## Setting the biaxial strain in the (0001) plane to reach a target minimum direct gap in GaAlAs2 (P3m1)

Using mBJ in VASP, we searched for the biaxial strain in the (0001) plane at which GaAlAs2 (P3m1) has a minimum direct gap of 1.662 eV, within 0.010 eV. The crystal structures had been relaxed beforehand with PBEsol. Only -2.4, -1.6, -0.8 and 0 % are available as settings for the runs.

A first calculation at 0 % yields 1.571 eV. An extreme setting was tried first. It gave a value that was too low, which left settings on one side only. The second run, with -1.6 %, gave 1.736 eV.

A straight line through the last two runs reaches the target at about -0.88 %. The nearest available setting is -0.8 %, which gives 1.661 eV. The search stops here, since the result matches 1.662 eV within the tolerance.